We search 13 crystals of space group P3m1 for a mean nearest-neighbour distance of 2.414 Å, allowing 0.030 Å. One candidate at a time is calculated with MACE-MPA-0+D3(BJ) in MACE.

For all candidates, the mean atomic mass is known in advance:

```
candidate   mean atomic mass (u)
Sn4SeS7                     64.9
Al3Sb2As                    66.6
ZrSiC2                      35.8
AlGa2Sb3                    88.6
Ga3InTeS3                   68.5
Al5InSb6                    81.7
ScAlInN3                    38.1
Mo4Se7S                     80.7
HgZnTe2                    130.3
Cd4Hg2SeS5                  90.8
Al4GaInN6                   31.4
TiSnSeS3                    57.0
HfPtSe2S2                   99.3
```

The choice of candidate rests on a trend from earlier results for crystals of space group P3m1. Those with a higher mean atomic mass mostly show a larger mean nearest-neighbour distance.

First comes ScAlInN3, whose mean nearest-neighbour distance is 2.171 Å. The value falls short of the target. A crystal with a higher mean atomic mass is next, Sn4SeS7 with 64.9 u, and it gives 2.585 Å. Linear estimate for the mean atomic mass: about 53.8 u. The nearest remaining candidate, TiSnSeS3 at 57.0 u, gives 2.518 Å. The search ends without a match. From the results so far and the rule that guided the search, the wanted crystal should have a mean atomic mass between 38.1 u and 57.0 u. None of the untried candidates falls in that range. The closest result is that of TiSnSeS3, with 2.518 Å.